**Locating the strain along [1-100] under uniaxial stress at which ZrSe2 (CdI2 type) reaches a target mean nearest-neighbour distance**

Calculations with PBE+D3(BJ) in GPAW determine at which strain along [1-100] under uniaxial stress the mean nearest-neighbour distance of ZrSe2 (CdI2 type) comes to 2.6823 Å within 0.0002 Å. The available settings are limited to -2, -1, 0, +1 and +2 %.

The first run, at -1 %, gives 2.6742 Å. The current value is too low. Since stretching a crystal usually moves its atoms apart, the next run uses +1 % and gives 2.6823 Å. The result meets the target of 2.6823 Å within the tolerance, so the search stops after two runs.